Exercise: search 9 crystals that contain scandium for a maximum zone-centre phonon frequency without LO shift of 324.59 cm⁻¹. The tolerance is 20.00 cm⁻¹. We calculate one candidate at a time with PET-OMAD-S in UPET. Earlier calculations give the bulk modulus of each candidate. The table below lists these values.

```
candidate,bulk modulus (GPa)
Sc3GaIn2N6 (C2/m),192.42
Sc2PbTe4 (Pnma),42.20
YScN2 (R3m),126.30
Y2ScAlN4 (R3m),185.46
ScPd2Sn (Heusler),128.01
MgScGe (P6_3/mmc),71.67
ScAl2In2N5 (I-4m2),157.59
Ba3Sc2S6 (I4/mmm),51.03
Sc4InN5 (C2/m),194.94
```

Earlier results for crystals that contain scandium show a trend. Those with a higher bulk modulus mostly have a higher maximum zone-centre phonon frequency without LO shift. We use this to guide the choice.

Step 1: calculate Y2ScAlN4. The result is 646.46 cm⁻¹.

The last result lies above the target. We pick MgScGe, since its bulk modulus of 71.67 GPa is lower. Its result is 323.39 cm⁻¹.

The result agrees with the target 324.59 cm⁻¹ within the tolerance. The search ends with this crystal after two runs.